Selecting from crystals that contain tellurium by mean nearest-neighbour distance

We have 15 crystals that contain tellurium and want one with a mean nearest-neighbour distance of 2.39 Å, within 0.03 Å. The mean nearest-neighbour distance is calculated for one candidate at a time, with PET-OMAD-S using UPET 0.3.1.

The table below gives the known mean atomic mass of each candidate.

```
candidate,mean atomic mass (u)
K3NaIn4Te8 (P422),101.27
Zn4TeSeS2 (I-42m),66.53
SnPbTeSe (P2_1/m),133.12
Zn4TeS3 (P-43m),60.66
Pb2TeS (R-3m),143.51
PdPtTe2 (R3m),139.18
Cu2HgGeTe4 (I-42m),113.84
NaBiTe2 (R3m),121.79
SnTe (zinc blende),123.16
GeSn2Te3Se (Cm),110.26
CdHg3TeS3 (P3m1),117.25
KLaSn2Te6 (P4/mmm),118.10
Ag2HgSnTe3S (Cc),118.74
Pb8Te7S (Pmmm),161.43
LiGa2AgTe4 (I-4),95.58
```

The choice is guided by earlier results for crystals that contain tellurium. In these, a higher mean atomic mass mostly comes with a larger mean nearest-neighbour distance.

We begin with LiGa2AgTe4. Its mean nearest-neighbour distance comes out as 2.66 Å.

This is too high, so a crystal with a lower mean atomic mass comes next: Zn4TeSeS2, with 66.53 u. It gives 2.39 Å.

With this result the search ends: this crystal is the one that was looked for.